The question addressed is at which share of C replaced by N the lattice parameter a of TiC (rock salt) comes to 4.255 Å, within 0.005 Å. It is answered with PBEsol calculations in Quantum ESPRESSO 7.5. No settings other than 0, 25, 50, 75 and 100 % can be used for runs.

At 0 %, a value of 4.293 Å is obtained in the first run. The first run was made at one end of the available settings, and its value was too high. Only settings on one side remain, so 25 % was run next. It gave 4.269 Å. A straight-line estimate through the last two points gives about 40 %. The nearest available setting is 50 %, and it yields 4.246 Å. Neither 25 % nor 50 % gives a result within the tolerance, although the target of 4.255 Å lies between them and no setting exists between the two. The best of them is 50 %, at 4.246 Å. A straight line between their results meets 4.255 Å at about 40 %.

All runs are reported below in the sequence in which they were performed.

| share replaced (%) | a (Å) |
|---|---|
| 0 | 4.293 |
| 25 | 4.269 |
| 50 | 4.246 |